# Finding a crystal with a set ionisation energy among films that contain gallium

Here the question was which of 10 films that contain gallium reaches an ionisation energy of 5.9 eV, to within 0.1 eV. The candidates were done one after another with PBEsol in Quantum ESPRESSO 7.5.

Previous calculations provide the band gap of all candidates, as follows:

```
candidate          crystal structure    film  band gap (eV)
AlGa4As4P(100)                 I-4m2   4.0 Å           1.50
GaAgO2(11-20)                   P3m1   7.8 Å           0.83
Ga5As3P2(010)                     Cm   5.9 Å           0.20
Li2AlGaO4(010)                  C2/m   4.3 Å           2.05
Ga3AsP2(010)                      Cm   5.8 Å           0.30
GaAl3N4(11-20)                  P3m1   6.3 Å           2.49
AlGaIn2O6(11-20)                 R-3   7.9 Å           1.40
AlGa2As2P(11-20)                P3m1   5.9 Å           0.24
AlGaO3(0001)                     R-3   4.4 Å           2.85
Cs2Ga2Br3Cl3(110)               Fmm2  11.3 Å           0.84
```

For films that contain gallium, earlier results suggest a trend: the band gap and the ionisation energy tend to rise together, so those with a larger band gap mostly have a higher ionisation energy. This guides which one to pick. I started with Cs2Ga2Br3Cl3(110), which gives 5.5 eV. The result is below the target. I therefore moved to a crystal with a larger band gap, namely AlGa4As4P(100) (1.50 eV), which gives 5.3 eV. Against expectation, the result for AlGa4As4P(100) is further from the target. The band gap is evidently not the whole story, so the search continues. Since the value falls short, the next candidate is AlGaO3(0001), whose band gap of 2.85 eV is larger. The result is 5.9 eV. That is close enough to 5.9 eV, so the search stops with this crystal.